ZnPd (P4/mmm): finding the strain along [100] under uniaxial stress that gives a target density

We sought the strain along [100] under uniaxial stress at which the density of ZnPd (P4/mmm) reaches 10.013 g/cm³, within 0.006 g/cm³. The density was calculated with PW91 in SIESTA. Only -2, -1, 0, +1 and +2 % are available as settings for the runs.

At 0 %, the result is 9.969 g/cm³.
It is known that stretching a crystal usually lowers its density. The result so far was too low, so the next setting was -1 %. This gave 10.011 g/cm³.
The target was 10.013 g/cm³, and this result is within the tolerance. The search ended after two runs.